## Which of the point defects in crystals that contain aluminium comes closest to a target substitution energy

The question is which of 12 point defects in crystals that contain aluminium has a substitution energy of 5.71 eV, within 0.20 eV. The substitution energy is calculated with MACE-MPA-0 in MACE, one candidate at a time.

Earlier calculations give the change in volume per atom of every candidate, listed below.

```
candidate,crystal structure,defect,change in volume (%)
AlNi,CsCl type,"Cr-doped, cell of 32 atoms",0.36
AlAgO2,P6_3/mmc,"Sn-doped, cell of 32 atoms",3.85
AlGa2N3,Cmc2_1,"Pb-doped, cell of 24 atoms",5.02
Al5Ga3P8,P3m1,"Si-doped, cell of 32 atoms",0.98
Al2CdS4,spinel,"In-doped, cell of 28 atoms",0.07
GaAlN2,R3m,"Pb-doped, cell of 28 atoms",3.74
MgAl2O4,Cmcm,"S-doped, cell of 70 atoms",2.35
AlInSbN,R3m,"O-doped, cell of 28 atoms",1.32
Al,hcp,"In-doped, cell of 48 atoms",1.35
TaNbAl2N4O2,P1,"C-doped, cell of 30 atoms",0.32
Al6NiPt3,P3m1,"Pd-doped, cell of 30 atoms",-0.07
Al4Ag3,I4/mmm,"Cu-doped, cell of 35 atoms",-0.97
```

The choice is guided by a trend seen in earlier results for point defects in crystals that contain aluminium: a larger change in volume per atom mostly goes with a higher substitution energy.

First up is Pd-doped Al6NiPt3, which gives 0.58 eV.

Since the result is below the target, I picked Sn-doped AlAgO2, with a larger change in volume per atom of 3.85 %, and got 4.27 eV.

The value falls short, so the choice falls on Pb-doped AlGa2N3, which has a larger change in volume per atom of 5.02 %. It gives 5.72 eV.

With that, the search is over, since this crystal meets the target within tolerance.